Goal: a substitution energy of −1.898 eV, within 0.300 eV, among 13 point defects in crystals that contain nitrogen. Method PBEsol, program VASP, one crystal per run.

From earlier calculations, change in volume per atom is already available for each candidate:

| candidate | crystal structure | defect | change in volume (%) |
|---|---|---|---|
| Ti2CrN3 | P-3m1 | Nb-doped, cell of 24 atoms | 2.4 |
| Si7Ge5N16 | P1 | Al-doped, cell of 28 atoms | 0.2 |
| GaB2N3 | Imm2 | C-doped, cell of 30 atoms | 0.8 |
| AlGa3PN3 | P3m1 | O-doped, cell of 32 atoms | 1.3 |
| LaTaN2O | Fmmm | C-doped, cell of 30 atoms | 0.6 |
| Zr2HfTiN2 | Amm2 | B-doped, cell of 24 atoms | 1.8 |
| WN | WC type | P-doped, cell of 36 atoms | 2.6 |
| Ti2CrCN2 | P-3m1 | B-doped, cell of 24 atoms | 1.0 |
| Sc4In3N7 | C2/m | O-doped, cell of 28 atoms | 0.0 |
| ZrHf5N6 | P2/m | As-doped, cell of 24 atoms | 5.6 |
| Ti2CN | P4/mmm | Ge-doped, cell of 32 atoms | 4.2 |
| ScGaInN3 | P3m1 | Al-doped, cell of 24 atoms | −0.9 |
| Ti3Si3N8 | P-6 | Al-doped, cell of 28 atoms | −0.7 |

Among point defects in crystals that contain nitrogen, those with a larger change in volume per atom have mostly had a higher substitution energy in earlier results, so the search uses change in volume per atom as a guide.

1. Run 1, B-doped Ti2CrCN2: substitution energy 1.002 eV.
2. Above target. The next candidate, Al-doped ScGaInN3, has a smaller change in volume per atom of −0.9 % and returns −1.995 eV.

That meets the target of −1.898 eV, so this crystal is the one looked for. Stopped after two runs.